Search over biaxial strain in the (10-10) plane for a set volume per atom of GaInO3 (R3c)

The question is which biaxial strain in the (10-10) plane brings the volume per atom of GaInO3 (R3c) to 11.188 Å³, within 0.020 Å³. Calculations with PBEsol in VASP answer it. The available settings are -1, 0, +1 and +2 %. No others can be run.

The first run, at 0 %, gives 11.061 Å³.
The value so far is too low. It is known that stretching a crystal usually gives it more volume. This points to +1 %. The run there gave 11.193 Å³.
This matches the target within the tolerance. The search ends here.
An interpolation between the runs places an exact 11.188 Å³ at about +0.96 %.